### Screening of sheets that contain silicon by minimum direct gap

Which of 10 sheets that contain silicon has a minimum direct gap of 1.732 eV, within 0.040 eV? The minimum direct gap is calculated for one candidate at a time, with PBE+D3(BJ) in VASP.

Values of the mean nearest-neighbour distance from earlier calculations are given below for all candidates.

\begin{tabular}{lrr}
\hline
candidate & form & mean nearest-neighbour distance (Å) \\
\hline
SiSnCS & single layer & 2.01 \\
BeSiCS & single layer & 1.89 \\
V2MoSiO10 & 2 layers & 1.68 \\
Si3GeC2O4 & 2 layers & 1.73 \\
PtSiTeSe2S & 2 layers & 2.43 \\
SiPbAs2 & single layer & 2.46 \\
Hg6Si2O7 & single layer & 1.83 \\
Mg2SiSe6S & single layer & 2.33 \\
SiSeS & turned 180°, Se over Si & 2.37 \\
SiP & 2 layers & 2.26 \\
\hline
\end{tabular}

The choice was guided by earlier results for sheets that contain silicon, in which the minimum direct gap is mostly smaller where the mean nearest-neighbour distance is larger.

1. The search begins with SiSnCS, which gives 1.115 eV.
2. With the result too low, V2MoSiO10 is taken next, as its mean nearest-neighbour distance of 1.68 Å is smaller. It gives 1.794 eV.
3. The straight line through the two latest results indicates a mean nearest-neighbour distance of about 1.71 Å. Among those left, Si3GeC2O4, at 1.73 Å, is nearest. It yields 1.747 eV.

The target of 1.732 eV is matched within the tolerance by this crystal, and the search was closed after three runs.